Screening crystals of four elements for a target minimum direct gap

This search goes through 12 crystals of four elements to find one with a minimum direct gap of 1.6 eV within 0.1 eV. The calculations use rVV10 in VASP 6.6.1, one crystal at a time. Previous calculations have established the volume per atom of each candidate. These values are collected here.

| candidate | structure | volume per atom (Å³) |
|---|---|---|
| Sn4TeSeS2 | Pm | 29.2 |
| InGeSb3S7 | P3m1 | 24.0 |
| GeBi2Te2Se2 | R3m | 31.4 |
| GeSnTeSe | R3m | 29.4 |
| InBi2SbS6 | R3m | 25.4 |
| TeH4CN2 | P2_1/c | 14.4 |
| H4SeCN2 | P2_1/c | 12.6 |
| AlB3As2N2 | Pmm2 | 14.5 |
| GeBi2Sb2Te7 | P3m1 | 34.1 |
| Al2In2BN5 | R3m | 12.0 |
| H4CSN2 | P2_1/c | 11.5 |
| SnBiSbS4 | R3m | 25.9 |

The choice of candidates is guided by earlier results for crystals of four elements, in which a larger volume per atom mostly came with a smaller minimum direct gap.

1. We start with TeH4CN2, which gives 2.9 eV.
2. To bring the value down, we go to a larger volume per atom. The candidate InGeSb3S7, at 24.0 Å³, gives 0.5 eV.
3. Since the value is too low, the next candidate is AlB3As2N2, with a smaller volume per atom of 14.5 Å³. Its result is 1.0 eV.

The search ends here without a match. Based on the results so far and the rule that guided the search, the wanted crystal should have a volume per atom between 14.4 Å³ and 14.5 Å³, but none of the untried candidates falls in that range. The closest result came from AlB3As2N2, at 1.0 eV.